Candidates among cadmium vacancies in crystals that contain sulfur for a specified defect formation energy

I search 14 cadmium vacancies in crystals that contain sulfur for a defect formation energy of 3.77 eV ± 0.08 eV, calculating one candidate after another with r2SCAN in the unnamed plane-wave code. Earlier calculations supply the following outward shifts of the neighbours for the candidates.

```json
[
  {"candidate": "Zn2Cd5Se6S", "crystal structure": "R3m", "defect": "Cd vacancy (site 5 of 5), cell of 41 atoms", "mean outward shift of neighbours (Å)": -0.2},
  {"candidate": "ZnCd2S3", "crystal structure": "Imm2", "defect": "Cd vacancy, cell of 29 atoms", "mean outward shift of neighbours (Å)": -0.1},
  {"candidate": "ZnCd5Se2S4", "crystal structure": "Cm", "defect": "Cd vacancy (site 4 of 5), cell of 23 atoms", "mean outward shift of neighbours (Å)": -0.1},
  {"candidate": "MgCdSeS", "crystal structure": "P3m1", "defect": "Cd vacancy, cell of 35 atoms", "mean outward shift of neighbours (Å)": -0.2},
  {"candidate": "Zn4Cd2Te3S3", "crystal structure": "Cm", "defect": "Cd vacancy (next to 2 S and 2 Te), cell of 35 atoms", "mean outward shift of neighbours (Å)": -0.4},
  {"candidate": "MgZnCd2TeS3", "crystal structure": "Pm", "defect": "Cd vacancy (next to 3 S and 1 Te), cell of 31 atoms", "mean outward shift of neighbours (Å)": -0.1},
  {"candidate": "Cd5Se4S", "crystal structure": "Imm2", "defect": "Cd vacancy (next to 4 Se), cell of 29 atoms", "mean outward shift of neighbours (Å)": -0.2},
  {"candidate": "Cd3Se2S", "crystal structure": "Cm", "defect": "Cd vacancy (site 1 of 6), cell of 35 atoms", "mean outward shift of neighbours (Å)": -0.1},
  {"candidate": "CdHgS2", "crystal structure": "R3m", "defect": "Cd vacancy, cell of 27 atoms", "mean outward shift of neighbours (Å)": -0.1},
  {"candidate": "Cd5HgSeS5", "crystal structure": "P31m", "defect": "Cd vacancy (next to 4 S), cell of 35 atoms", "mean outward shift of neighbours (Å)": -0.1},
  {"candidate": "Zn5Cd5Te8S2", "crystal structure": "Cm", "defect": "Cd vacancy (site 4 of 5), cell of 39 atoms", "mean outward shift of neighbours (Å)": -0.2},
  {"candidate": "Zn3Cd4SeS6", "crystal structure": "R3m", "defect": "Cd vacancy (site 2 of 4), cell of 41 atoms", "mean outward shift of neighbours (Å)": -0.2},
  {"candidate": "Cd4SeS3", "crystal structure": "Pmm2", "defect": "Cd vacancy (next to 4 S), cell of 31 atoms", "mean outward shift of neighbours (Å)": -0.1},
  {"candidate": "Zn3Cd2Se4S", "crystal structure": "R3m", "defect": "Cd vacancy (next to 4 Se), cell of 29 atoms", "mean outward shift of neighbours (Å)": -0.2}
]
```

Within cadmium vacancies in crystals that contain sulfur, earlier results link a larger outward shift of the neighbours to a higher defect formation energy in most cases. I let this steer the search. The search begins with the Cd vacancy in Cd5HgSeS5, with a defect formation energy of 4.39 eV. The result is above the target. Next is the Cd vacancy in Zn2Cd5Se6S, whose outward shift of the neighbours is smaller at −0.2 Å. It gives 3.71 eV. This crystal fits the requirement. Search complete.